The search described below seeks the pressure at which GeO2 (P3_121) has a density of 3.92 g/cm³, within 0.04 g/cm³, with every run done with PBE in the unnamed plane-wave code. Runs are available at -2, -1, 0, 9, 18, 30, 45 and 60 GPa and at no other settings, which means the setting in question can only be one of these.

The search begins at 0 GPa, where the result is 4.02 g/cm³. It is known that pressure raises the density. With the current value too high, this pointed the search toward -1 GPa, and the run there gave 3.91 g/cm³. Since the value is within the tolerance, the search ends at this run, having used two runs in total. Interpolated between the runs, the setting for exactly 3.92 g/cm³ comes to about -0.91 GPa.